Using rVV10 in the unnamed plane-wave code, we look for the biaxial strain in the (11-20) plane at which HgSe (P3_221) has a density of 8.55 g/cm³, give or take 0.02 g/cm³. Runs are limited to -1.5, 0, +1.5 and +3 %, and no other setting can be chosen.

Our first setting is 0 %. The result is 8.42 g/cm³. The current value is too low. Since stretching a crystal usually lowers its density, the next setting has to lie on the side that corrects this, which is −1.5 %. It gives 8.56 g/cm³. Since this is close enough to 8.55 g/cm³, within the tolerance, no further runs are needed. The search took two runs in total. Interpolating between the runs, the value would be exactly 8.55 g/cm³ at about −1.39 %.